## Target exciton binding energy: a search among crystals that contain oxygen

Which of these 12 crystals that contain oxygen has an exciton binding energy of 0.502 eV, to within 0.050 eV? We find out by calculating candidates one after another with HSE06+BSE in VASP 6.6.1. All structures used here come from an earlier relaxation with r2SCAN.

Earlier calculations give the following refractive index at 589 nm with excitons for each candidate.

| candidate | refractive index at 589 nm, with excitons |
|---|---|
| Sc2Si2O7 (C2/m) | 1.907 |
| Zr2TiGeO8 (I-4) | 2.315 |
| VAlO4 (Cmcm) | 2.107 |
| YTaO4 (C2/c) | 2.170 |
| CsAlC2O6 (R-3) | 1.694 |
| HfSiO4 (I4_1/amd) | 2.020 |
| SrAl2Ge2O8 (P-3) | 1.701 |
| KTaO3 (R-3) | 1.938 |
| HfSi3O8 (C2/m) | 1.915 |
| MoPbO4 (I4_1/a) | 2.547 |
| MgTiO3 (R3c) | 2.299 |
| NbGaO4 (P2/c) | 2.367 |

Earlier work on crystals that contain oxygen gives a useful rule of thumb: higher refractive index at 589 nm with excitons, mostly smaller exciton binding energy. That is what steers the next pick.

1. The first candidate is KTaO3, and its exciton binding energy comes out at 1.663 eV.
2. That is too high, so we move to a crystal with a higher refractive index at 589 nm with excitons: NbGaO4, at 2.367. It gives 0.478 eV.

This is the crystal we were looking for, so the search stops after two runs.